This section looks at the strain normal to the plane of Pd4Se3S5 (R3). We look for the biaxial strain in the (0001) plane where it equals 1.2 %, within 0.2 %. All runs use r2SCAN in VASP. Only the following settings are possible for the runs: -1.6, -0.8, +0.8 and +1.6 %.

The first run is at +0.8 %. It gives −0.8 %. It is known that a crystal that is stretched in a plane usually gets thinner across it. The current value is too low, so the next setting was −1.6 %. This run gave 1.7 %. From the last two runs, a straight line puts the target near −1.12 %. We use −0.8 %, which is nearest. This gives 0.8 %. Between −1.6 % and −0.8 % there is no other setting. The target of 1.2 % lies between their results, but neither is within the tolerance. The closest is −0.8 %, with 0.8 %. A linear estimate gives about −1.16 %.